# Screening films with (11-20) faces that contain arsenic by electron affinity

Calculations with PBE, run in CP2K 2026.2, are used here to find which of 14 films with (11-20) faces that contain arsenic has an electron affinity of 4.51 eV, within a tolerance of 0.05 eV, testing one candidate at a time. Earlier calculations already provide the band gap of each candidate, as listed below.

```
candidate           crystal structure    film  band gap (eV)
RbAsF6(11-20)                     R-3   7.8 Å           4.76
AlInAs2(11-20)                    R3m   8.4 Å           1.25
Al4GaAs4P(11-20)                  R3m   8.0 Å           1.20
In5As2P2N(11-20)                  R3m   8.3 Å           0.73
Ga2InAs2P(11-20)                 P3m1  10.3 Å           0.95
In5As4P(11-20)                    R3m   8.7 Å           0.86
AlGa2In2As5(11-20)                R3m   4.2 Å           1.64
Ga2AsN(11-20)                     R3m   5.4 Å           0.31
Al2AsP(11-20)                     R3m   5.9 Å           0.36
Ga2AsP(11-20)                     R3m   5.9 Å           0.45
Ga5As2P3(11-20)                   R3m   5.9 Å           0.46
MgSnAs2(11-20)                    R3m   4.3 Å           1.31
CaCd2As2(11-20)                 P-3m1   4.5 Å           1.07
AlIn2As3(11-20)                  P3m1   6.4 Å           0.54
```

The choice of candidates is guided by what earlier results show for films with (11-20) faces that contain arsenic: a larger band gap usually comes with a smaller electron affinity.

Starting with MgSnAs2(11-20), we find an electron affinity of 4.25 eV. The result is below the target. Turning to a crystal with a smaller band gap, we pick In5As2P2N(11-20) (0.73 eV) and get 4.47 eV. That result lies within the tolerance, which makes this crystal the one being sought. The search ends after two runs.